At what biaxial strain in the (0001) plane does the volume per atom of AlAg (R-3m) reach 15.804 Å³, to within 0.040 Å³? We answer this with calculations using LDA in SIESTA 5.4.2. Calculations are possible at -1.2, 0, +1.2 and +2.4 %, but not at any setting in between.

The first run, at -1.2 %, gives 15.567 Å³. At this stage the value is too low. We know that stretching a crystal usually gives it more volume, so we move to +1.2 % and obtain 16.072 Å³.

A straight line through the last two runs reaches the target at about -0.1 %. The nearest available setting is 0 %, which gives 15.819 Å³. The target of 15.804 Å³ is met within the tolerance, and the search ends here.

All of the runs mentioned in this section are set out in the table below, in order of when they were carried out.

| strain (%) | volume per atom (Å³) |
|---|---|
| -1.2 | 15.567 |
| 1.2 | 16.072 |
| 0 | 15.819 |